**Using the biaxial strain in the (0001) plane to reach a given mean nearest-neighbour distance for CdZnS2 (P3m1)**

For CdZnS2 (P3m1), which biaxial strain in the (0001) plane gives a mean nearest-neighbour distance of 2.438 Å, to within 0.001 Å? Calculations with PBE, run in CP2K 2026.2, will tell us. The set of available settings is limited to 0, +1.5, +3 and +4.5 %.

A first run at 0 % yields 2.430 Å. The value so far is too low. Since stretching a crystal usually moves its atoms apart, the next setting should be +3 %, which gives 2.447 Å. A linear estimate from the last two runs puts the target at about +1.4 %. The nearest setting we can use is +1.5 %, giving 2.438 Å. The target of 2.438 Å is reached at +1.5 %, which gives 2.438 Å. This took three runs.